Exercise: which of 8 crystals of space group P-6m2 that contain iridium has a bulk modulus of 163 GPa, within 10 GPa? The bulk modulus is calculated with MACE-MPA-0 in MACE, one candidate at a time. From earlier calculations, each candidate has a known mean nearest-neighbour distance. The table gives them.

```
candidate   mean nearest-neighbour distance (Å)
Mn6PdIr                                    2.55
NiAgIr6                                    2.69
Cu6RhIr                                    2.60
IrRu7                                      2.66
Mn6NiIr                                    2.50
Ni2Ir2SiGe                                 2.43
PtIr9                                      2.73
Mn6PtIr                                    2.49
```

What do earlier results tell us? For crystals of space group P-6m2 that contain iridium, the bulk modulus is mostly higher when the mean nearest-neighbour distance is larger. We pick candidates with this in mind.

The search begins with IrRu7, which gives 363 GPa.

The value exceeds the target. Next is Mn6PtIr, with a smaller mean nearest-neighbour distance, namely 2.49 Å. The calculation gives 103 GPa.

A linear estimate from the last two results gives a mean nearest-neighbour distance of about 2.53 Å. Among the crystals left, Mn6PdIr is nearest, at 2.55 Å. There we get 56 GPa.

The value for Mn6PdIr went away from the target. The mean nearest-neighbour distance is clearly not the only factor. The search continues. We are too low. A crystal with a larger mean nearest-neighbour distance should help. Cu6RhIr has 2.60 Å and gives 157 GPa.

This crystal meets the target of 163 GPa. We stop after four runs.